# Tuning the volume per atom of Zn2Cd3Te5 (Imm2) by share of Cd replaced by Hg

Calculations with r2SCAN in VASP were used to determine at which share of Cd replaced by Hg the volume per atom of Zn2Cd3Te5 (Imm2) came to 32.56 Å³, within 0.01 Å³. Only the settings 0, 33.3, 66.7 and 100 % were available for the runs.

A first run was made at 33.3 % and gave 32.46 Å³. Too low a value had been obtained, and with only one run the direction was unclear. At 66.7 %, the second run gave 32.50 Å³. Continuing in the same direction as the last step, a run at 100 % gave 32.56 Å³. This met the target within the tolerance, which concluded the search.